Crystals that contain antimony: looking for a given mean nearest-neighbour distance

We are looking for a crystal among 10 crystals that contain antimony whose mean nearest-neighbour distance is 2.646 Å, give or take 0.020 Å. Each candidate is calculated separately with MACE-MPA-0 in MACE 0.3.16. Before starting, here is the mean atomic mass of every candidate, taken as known.

```
candidate,structure,mean atomic mass (u)
BiSbO4,Cmmm,65.8
Mg2BiSbN4,I-4m2,54.4
Cu2AgSb,P3m1,89.2
Ga4InSb2As3,Cm,86.2
InAu2Sb,Pmmn,157.6
MnSb4,C2/m,108.4
GaPd2Sb,Pmn2_1,101.1
BaCa3Sb2O,I4mm,73.9
TaWSb2,P-6m2,152.1
Ni2SbTe2,P6_3/mmc,98.9
```

Earlier results for crystals that contain antimony show that those with a higher mean atomic mass mostly have a larger mean nearest-neighbour distance. We use this to guide the choice.

First we calculate BiSbO4 and get 2.070 Å. Since the result is too low, the next candidate should have a higher mean atomic mass. We take TaWSb2 (152.1 u) and get 2.756 Å. That is too high, so we move to a crystal with a lower mean atomic mass: MnSb4, at 108.4 u. It gives 2.636 Å. This is the crystal we were looking for, so the search stops here.